Which of the crystals that contain thallium has the wanted density

The question is which of 11 crystals that contain thallium reaches a density of 5.98 g/cm³ within 0.10 g/cm³. Each candidate gets its own PBEsol calculation in GPAW.

The candidates and their mean atomic masses, which are already known:

```
candidate     structure  mean atomic mass (u)
GaTlSeS            Fmmm                  96.3
TlSn2SbO6          Amm2                  66.0
TlMo3Te3         P6_3/m                 125.0
AlTlAs2          P4/mmm                  95.3
YTl           CsCl type                 146.6
KTlO               C2/m                  86.5
KAl2TlCl8          Cmmm                  48.4
Cs2Tl2Br3Cl3       Fmm2                 102.1
TlSbS2             R-3m                  97.6
YTlSe2             R-3m                 112.8
TaTlCu2S4          Ama2                  80.1
```

Earlier results for crystals that contain thallium show that those with a higher mean atomic mass mostly have a higher density. I use this to guide the choice.

1. I start with AlTlAs2, which gives 7.41 g/cm³.
2. That is too high, so I take a crystal with a lower mean atomic mass: TaTlCu2S4, with 80.1 u. It gives 5.94 g/cm³.

This crystal meets the target within the tolerance, and I stopped after two runs.